## Searching crystals that contain arsenic for a wanted band gap

Take 11 crystals that contain arsenic. We look for a band gap of 0.977 eV, with a tolerance of 0.050 eV. We calculate one crystal after another with HSE06@PBE in GPAW. All structures had already been relaxed with r2SCAN. The values here were calculated on those structures.

Each candidate comes with a known mean atomic mass. The table shows these values.

| candidate | mean atomic mass (u) |
|---|---|
| Al6GaAs6P (Cm) | 50.87 |
| Al3Ga2InAs6 (P31m) | 65.40 |
| MgGeAs2 (Pna2_1) | 61.69 |
| Al3Ga3SbAs3P2 (Cm) | 58.22 |
| CsAsCl4 (Cmmm) | 58.27 |
| Al3In2As4P (Cm) | 64.12 |
| AlGa3SbAs3 (Amm2) | 72.83 |
| GaAs (zinc blende) | 72.32 |
| Ga3AlAs4 (Cm) | 66.98 |
| As3N5 (Imm2) | 36.85 |
| Al5GaAs6 (Pmm2) | 54.51 |

Earlier results for crystals that contain arsenic show a trend. Those with a higher mean atomic mass mostly have a smaller band gap. We use this to guide the choice. Take Al3Ga3SbAs3P2 first. It gives 1.385 eV. The value is above the target. Next comes a crystal with a higher mean atomic mass: Al3Ga2InAs6, at 65.40 u. Its result is 1.501 eV. With Al3Ga2InAs6, we got further from the target. The rule of thumb did not hold here. The mean atomic mass clearly is not the whole story. We are above the target, so we move to a higher mean atomic mass and take AlGa3SbAs3 (72.83 u). The result is 0.954 eV. This meets 0.977 eV within the tolerance. So the search has found its crystal.